**A survey of crystals of space group Pm-3m for a chosen density**

The task is to find, among 13 crystals of space group Pm-3m, a crystal with a density of 6.73 g/cm³, give or take 0.30 g/cm³. Calculations with WC, carried out in Quantum ESPRESSO, are made for one candidate after another. For each candidate, the mean atomic mass is known in advance, as shown in the following table.

| candidate | mean atomic mass (u) |
|---|---|
| TaO | 98.5 |
| Cd3HgS4 | 83.3 |
| Ca3PbO | 68.7 |
| CaB6 | 15.0 |
| NbO | 54.5 |
| Ca3GeO | 41.8 |
| Sc3GaO | 44.1 |
| Sb | 121.8 |
| Sc3InO | 53.1 |
| Sc3TlC | 70.3 |
| Ti3TaC4 | 46.6 |
| LaRh3B | 91.7 |
| Sr3BiN | 97.2 |

Among crystals of space group Pm-3m, a higher mean atomic mass has mostly gone together with a higher density in earlier results, and the search uses this to decide which candidate to try.

The search begins with Sc3InO, which yields 5.19 g/cm³.

The result falls short of the target. We therefore choose Ca3PbO, with its higher mean atomic mass of 68.7 u, and the calculation gives 5.16 g/cm³.

The result for Ca3PbO moved away from the target, against the rule of thumb, so the mean atomic mass is clearly not all that counts. The search continues nonetheless. Because the last value is too low, the next candidate should have a higher mean atomic mass. LaRh3B, at 91.7 u, is chosen and yields 10.00 g/cm³.

If the last two results are joined by a straight line, the target falls at a mean atomic mass of about 76.2 u. The nearest candidate still available is Sc3TlC, at 70.3 u, with a result of 6.38 g/cm³.

A straight line through the last two results puts the target at a mean atomic mass of about 72.4 u. Of the candidates left, Cd3HgS4 comes nearest, at 83.3 u, and it gives 6.92 g/cm³.

This crystal is therefore the one the search was looking for.